Selection among crystals that contain sulfur by band gap

Which of the 9 crystals that contain sulfur has a band gap of 3.88 eV, to within 0.10 eV? Calculations with r2SCAN in the unnamed plane-wave code answer this, taking one candidate at a time.

Earlier calculations give the following values of shortest interatomic distance for the candidates.

```
candidate     structure  shortest distance (Å)
FeS2               Pa-3                   2.15
CsHS               I4/m                   1.35
ZrS2           fluorite                   2.71
Ga2S3             P-3m1                   2.33
CdS         zinc blende                   2.54
Ag2S       antifluorite                   2.68
ZnS         zinc blende                   2.33
HgS         zinc blende                   2.57
CuInS2     chalcopyrite                   2.31
```

Rule from earlier results, limited to crystals that contain sulfur: a larger shortest interatomic distance mostly goes with a smaller band gap. This rule guides the choice.

The first candidate is Ag2S, with a band gap of 0.00 eV.

The result falls short of the target. The next candidate has a smaller shortest interatomic distance: CsHS (1.35 Å), giving 3.89 eV.

With this result the crystal matches the target of 3.88 eV within the tolerance, and the search stops.